Calculations with the unnamed code at the r2SCAN level are used to find the strain along [001] under uniaxial stress at which Mg2GaAgTe4 (I-42m) has a mean nearest-neighbour distance of 2.701 Å ± 0.001 Å. The permitted settings are 0, +1.5, +3 and +4.5 %. No other values can be requested.

Starting value: 2.699 Å at 0 %.

The current value is too low. Since stretching a crystal usually moves its atoms apart, the next setting is +1.5 %, which gives 2.701 Å. This value meets the target within the tolerance, and the search is finished after two runs.